### Screening crystals of three elements for a target minimum direct gap

We searched among 11 crystals of three elements for one with a minimum direct gap of 1.28 eV, within 0.07 eV, calculating the minimum direct gap with PBE in Quantum ESPRESSO for one candidate at a time. Each candidate's mean atomic mass was known beforehand and is given in the table below.

```
candidate	structure	mean atomic mass (u)
LiAgF2	I-42d	38.2
TlBiTe2	R-3m	167.1
Al3AsP2	Pmn2_1	36.3
Al4AsP3	P-43m	34.5
Cd2TeSe	R3m	107.8
Sr2TeO	R-3m	79.7
InCu7O4	P2/m	52.0
Al2SbAs	P3m1	62.7
Zn3CdF8	Pm-3m	38.4
LuNbO4	P-4m2	55.3
Si4SnC5	Cm	29.1
```

For crystals of three elements, a higher mean atomic mass has mostly been found alongside a smaller minimum direct gap in earlier results, which informed the order in which candidates were examined.

We began with Sr2TeO, for which the calculation yields 1.10 eV. This is below the target, so we turned to a crystal with a lower mean atomic mass, namely Al2SbAs (62.7 u), which gives 0.26 eV. Unexpectedly in light of the rule of thumb, Al2SbAs brings the value further from the target, implying that more than the mean atomic mass is involved. We then continued the search. As the value lies below the target, the search continued with Si4SnC5, which has a lower mean atomic mass of 29.1 u and gives 1.37 eV. A straight line through the last two results puts the target at a mean atomic mass of about 31.8 u. Of the candidates left, Al4AsP3 comes nearest, with 34.5 u. It gives 1.31 eV. The search concludes with Al4AsP3, whose value of 1.31 eV lies within the tolerance, after four runs.